Using PET-MAD-S 1.6 in UPET 0.3.1, we search for the biaxial strain in the (010) plane at which the in-plane stress of ZrSnSe2S2 (Cm) equals -2.6 GPa within 0.2 GPa. The settings you can choose from are -3, -1.5, +1.5 and +3 %, and nothing in between can be run.

The first run, at +3 %, gives 2.3 GPa.
At this point the result is too high, and more stretching needs more tensile stress. The search therefore continues with -1.5 %, which yields -1.2 GPa.
Fitting a straight line through the last two runs gives about -3.3 % for the target. The next run is therefore at -3 %, the nearest available setting, and gives -2.5 GPa.
That meets the target of -2.6 GPa within the tolerance, and the search ends.

To keep track, every run mentioned above is listed here in the order in which it was made.

| strain (%) | in-plane stress (GPa) |
|---|---|
| 3 | 2.3 |
| -1.5 | -1.2 |
| -3 | -2.5 |